To find the biaxial strain in its plane giving GeBi2Te4 (single layer) a mean nearest-neighbour distance of 3.043 Å (tolerance 0.002 Å), a series of PBE calculations was run in GPAW. Permitted settings for the runs: 0, +1, +2 and +3 %.

Run 1 at +3 % gives 3.067 Å.
The current result is too high. Since stretching a crystal usually moves its atoms apart, the next run uses +2 %, on the side this indicates. It gives 3.057 Å.
A straight line through the last two runs reaches the target at about +0.6 %. The nearest available setting is +1 %, which gives 3.047 Å.
The last step went in the right direction but not far enough, so the next run is at 0 %. It gives 3.037 Å.
Settings 0 % and +1 % are adjacent among those available, and the target of 3.043 Å lies between their results. Neither result is within the tolerance. The closest is that of +1 %, at 3.047 Å. Linear interpolation between the two results reaches 3.043 Å at about +0.6 %.